### Thickness of a film with (11-20) faces required for a given electron affinity in GaAlAs2 (R3m)

Calculations (PBEsol, GPAW 26.7.0) are used to find at which thickness of a film with (11-20) faces the electron affinity of GaAlAs2 (R3m) equals 4.19 eV, to within 0.03 eV. The available settings are limited to 4, 8, 12 and 16 Å.

Run 1, at 4 Å: 3.78 eV. The first run was made at an end of the available range and gave a value that was too low, so only settings on one side remain. 12 Å was run next and gave 4.28 eV. Bracketed by 4 Å and 12 Å, the target is next sought at 8 Å: 4.21 eV. This meets the target: 8 Å, with 4.21 eV, after three runs.